We look for the share of Ti replaced by Hf that gives TiO2 (P4_2/mnm) a refractive index of 2.180, within 0.030. Each run is a PBEsol calculation in VASP 6.6.1. You can run the calculation at 0, 25, 50, 75 and 100 %, but at no other setting.

The search starts at 75 %, with a result of 2.330.

This is too high. One run does not show which way to go. So we make a second run at 100 %. It gives 2.173. This lies within the tolerance. The search took two runs.